This search covered 12 crystals that contain scandium and sought a bulk modulus of 76.39 GPa, within 5.00 GPa. Each candidate was calculated individually with r2SCAN using the unnamed code. The following table lists the candidates together with their formation energy, taken from earlier calculations.

| candidate | formation energy (eV/atom) |
|---|---|
| Sc2InCo (P4/mmm) | -0.49 |
| ScAlGa2O6 (R3) | -2.79 |
| ScZnSi (P-6m2) | -0.55 |
| Sc4AlInN6 (Cmmm) | -1.59 |
| ScRu (CsCl type) | -0.58 |
| ScTaO4 (Pnc2) | -3.47 |
| ScInCu2O4 (P-3m1) | -1.96 |
| LuScAlBiO6 (R3) | -2.94 |
| ScInN2 (R-3m) | -1.03 |
| LiSc2Co (Heusler) | -0.08 |
| ScAg (CsCl type) | -0.29 |
| Gd3YSc4O12 (Pm) | -3.82 |

Among crystals that contain scandium, a higher formation energy had mostly gone with a lower bulk modulus in earlier results, and this was used to select the next candidate. First, 163.64 GPa was obtained for LuScAlBiO6. The value lay above the target, and the search moved to a higher formation energy. The candidate ScRu, with a formation energy of -0.58 eV/atom, gave 151.29 GPa. To lower the result, we selected LiSc2Co, whose formation energy of -0.08 eV/atom was higher, and obtained 78.78 GPa. This crystal was accordingly the one sought, and no further candidates were examined after three runs.